Choice of strain along [001] under uniaxial stress for a required band gap in BeS (zinc blende)

Task: find the strain along [001] under uniaxial stress at which the band gap of BeS (zinc blende) reaches 4.519 eV, within 0.020 eV. Calculations use G0W0@LDA in ABINIT. The crystal structures were relaxed beforehand with PBE. The calculations cover -3, -2, -1 and 0 %. No other settings are available.

Start at 0 %. Result: 4.590 eV. The first run used a setting at the end of the range. Its result was too high. Only settings on one side remain. The next run uses -1 %. It gives 4.473 eV. No available setting hits the target. 4.519 eV lies between the results of the adjacent settings -1 % and 0 %, and both are outside the tolerance. The nearer one is -1 %, at 4.473 eV. A linear estimate places the target at about -0.6 %.